### The Debye temperature across crystals of space group P2/m: looking for a given value

Which of 15 crystals of space group P2/m has a Debye temperature of 475.34 K, within 10.00 K? To find out, I calculated the Debye temperature for one candidate at a time. I used SevenNet-0 in SevenNet. Earlier calculations give the volume per atom for every candidate. We collect them in the following table.

| candidate | volume per atom (Å³) |
|---|---|
| Al3Cu5 | 12.812 |
| TaW3 | 16.633 |
| Cu2AgPt | 14.513 |
| Ge6SeS5 | 21.042 |
| Zr2HfN3 | 12.100 |
| Pb6SeS5 | 27.607 |
| TiV3O8 | 10.409 |
| MnCoAs4 | 15.699 |
| TiTaW2 | 16.630 |
| Co3Cu5 | 11.509 |
| Al3Co2CuRu2 | 12.746 |
| NaLiSc2F8 | 12.157 |
| Mg2ZnCd3S6 | 19.844 |
| ZrW2MoN4 | 10.603 |
| Mg2ZnCd3Se6 | 23.069 |

The choice of candidate follows earlier results. For crystals of space group P2/m, the Debye temperature mostly falls as the volume per atom rises. The first candidate is Mg2ZnCd3Se6. Its Debye temperature comes out as 210.24 K. The result falls short of the target. The next crystal needs a smaller volume per atom. Zr2HfN3 fits this with 12.100 Å³. Its result is 475.54 K. With 475.54 K, Zr2HfN3 is a match. In total, two runs were made.